Tuning the density of YAs (rock salt) by strain along [001] under uniaxial stress

This search varies the strain along [001] under uniaxial stress for YAs (rock salt). The target is a density of 5.569 g/cm³, give or take 0.005 g/cm³. The calculations use PBE in VASP. The runs are limited to -2.25, -1.5, -0.75 and 0 %.

At -2.25 %, the first run yields 5.599 g/cm³.

The value so far is too high. We know that stretching a crystal usually lowers its density. This points to -1.5 % as the next setting. It gives 5.566 g/cm³. This falls within the tolerance of the target value, 5.569 g/cm³. The search ends after two runs.